Question: at which biaxial strain in the (0001) plane does the in-plane stress of GePb2S3 (P-3m1) reach 1.09 GPa, within 0.20 GPa? Answered with PBEsol calculations in Quantum ESPRESSO. Calculations can be done at -2.4, -1.2, +1.2 and +2.4 % only.

Initial setting −2.4 % gives −2.25 GPa. Current value: too low. It is known that more stretching needs more tensile stress. This points to −1.2 % as the next setting, and it gives −1.10 GPa. The last two points put the target near +1.1 % on a straight line. Run at +1.2 %, the nearest available, gives 1.05 GPa. That is near enough to 1.09 GPa, so the search ends after three runs.

The full set of runs follows, in order of execution.

| strain (%) | in-plane stress (GPa) |
|---|---|
| −2.4 | −2.25 |
| −1.2 | −1.10 |
| 1.2 | 1.05 |